Search for the pressure that gives Cd4Te3Se (R3m) the wanted mean nearest-neighbour distance

The aim is to find the pressure at which Cd4Te3Se (R3m) has a mean nearest-neighbour distance of 2.721 Å (within 0.005 Å), using PET-OMat-S+D3(BJ) calculations carried out with UPET 0.3.1. Only the settings 0, 2, 4 and 6 GPa were accessible in the calculations.

At 0 GPa, the initial value is 2.757 Å. So far the result is too high, and pressure usually brings the atoms closer together. The search therefore moves to 2 GPa, where the value is 2.719 Å.

With this value inside the tolerance, the search is complete. Between the runs, interpolation gives about 1.89 GPa as the setting for exactly 2.721 Å.